**Screening crystals that contain sulfur by maximum zone-centre phonon frequency without LO shift**

We search 10 crystals that contain sulfur for a maximum zone-centre phonon frequency without LO shift of 339 cm⁻¹ within 10 cm⁻¹, computing one candidate at a time with r2SCAN in the unnamed plane-wave code.

The table below lists the mean atomic mass of every candidate, which is already known.

```
candidate  structure  mean atomic mass (u)
Li2CdSnS4     Pmn2_1                    47
RuS2            Pa-3                    55
Zn3CdSeS3       P3m1                    60
GaCu2BS4       I-42m                    42
Al4CdAs4S        R3m                    55
CuSbS2          Pnma                    62
MnSO4           Cmcm                    25
Zn2CdSeS2     Cmc2_1                    64
Zn3BeSeS3        R3m                    48
MgZnS2         I-42d                    38
```

Past results for crystals that contain sulfur guide the search. In these crystals a higher mean atomic mass mostly means a lower maximum zone-centre phonon frequency without LO shift.

First you compute Zn3BeSeS3 and get 482 cm⁻¹.

The value is too high. Next is Al4CdAs4S, whose mean atomic mass of 55 u is higher, and the result is 457 cm⁻¹.

That is too high, so the next candidate has a higher mean atomic mass: Zn3CdSeS3, with 60 u. It gives 338 cm⁻¹.

The value is close enough to 339 cm⁻¹, so this crystal is the answer.